### Tuning the mean nearest-neighbour distance of AlGaIn4P6 (Cm) by varying the strain along [100] under uniaxial stress

For AlGaIn4P6 (Cm), the strain along [100] under uniaxial stress was varied to bring the mean nearest-neighbour distance to 2.4496 Å, within 0.0007 Å. Each run was a PBEsol calculation in Quantum ESPRESSO. Calculations could be done only for the settings -3, -1.5, 0, +1.5 and +3 %, and no values between or beyond these were available.

At 0 %, the first calculation gave 2.4577 Å. At this point the value was too high. From physics, stretching a crystal usually moves its atoms apart. Following this, -1.5 % was run next and gave 2.4538 Å. A linear estimate from the last two runs put the target at about -3.1 %. The closest setting available was -3 %, and the run there gave 2.4500 Å. The result was within the tolerance, and the search ended here after three runs.